### Finding the pressure that sets the minimum direct gap of AlSb (zinc blende)

For AlSb (zinc blende), the pressure is varied until the minimum direct gap lies within 0.03 eV of 2.63 eV. The minimum direct gap at each setting is calculated with r2SCAN in VASP 6.6.1. Runs are available only at 0, 1.5, 3 and 4.5 GPa.

A first calculation at 3 GPa yields 2.42 eV. Too low, but one run gives no direction. A second run at 0 GPa yields 2.01 eV. From the last two runs, a straight line places the target at roughly 4.5 GPa, so the nearest available setting, 4.5 GPa, is run next and gives 2.61 eV. This is within the tolerance, and the search ends.